### Search over pressure for a target density in CoCu5Sn2 (Pmm2)

At which pressure does the density of CoCu5Sn2 (Pmm2) come to 9.49 g/cm³, within 0.03 g/cm³? We answer this with calculations using r2SCAN in the unnamed code. Runs are possible only at 0, 2.5, 5 and 10 GPa, and the search therefore stays within this set.

At 0 GPa, the first calculation yields 9.35 g/cm³.

The current value is too low. Since pressure raises the density, the search moves to 5 GPa, which gives 9.66 g/cm³.

Drawing a straight line through the last two results, we expect the target at about 2.3 GPa. The run at 2.5 GPa, the nearest setting, yields 9.51 g/cm³.

This is close enough to the target of 9.49 g/cm³, and the protocol ends after three runs.

All runs from this protocol appear below, in the order we carry them out.

| pressure (GPa) | density (g/cm³) |
|---|---|
| 0 | 9.35 |
| 5 | 9.66 |
| 2.5 | 9.51 |